We are looking for a crystal among 12 crystals that contain nitrogen whose density is 4.777 g/cm³, give or take 0.300 g/cm³. Each candidate is calculated separately with r2SCAN in the unnamed code. Each candidate comes with a known mean atomic mass, listed below.

```
candidate  structure  mean atomic mass (u)
Hf2VCN2         P3m1                    75
MgHf2IN3      P4/mmm                    79
ScAlB2N4        P3m1                    19
TiMo2N3        P-3m1                    47
Ni3N4          Fd-3m                    33
HfTi3CN3         R3m                    47
MgCN2           R-3m                    16
TiWN2           R-3m                    65
Y2CN            R-3m                    51
Nb5C2N3         R-3m                    53
YAl3N4          Cmmm                    28
LaZrN2          R-3m                    65
```

The choice is guided by what earlier results show for crystals that contain nitrogen: where the mean atomic mass is higher, the density is mostly higher as well. For MgCN2, the first crystal we try, the result is 2.459 g/cm³. That is too low, so we move to a crystal with a higher mean atomic mass: Ni3N4, at 33 u. It gives 6.233 g/cm³. From a straight line through the last two results, the target should sit at a mean atomic mass of about 26 u. YAl3N4, with 28 u, is the nearest remaining candidate and gives 4.708 g/cm³. With this result, the crystal we were after has been found.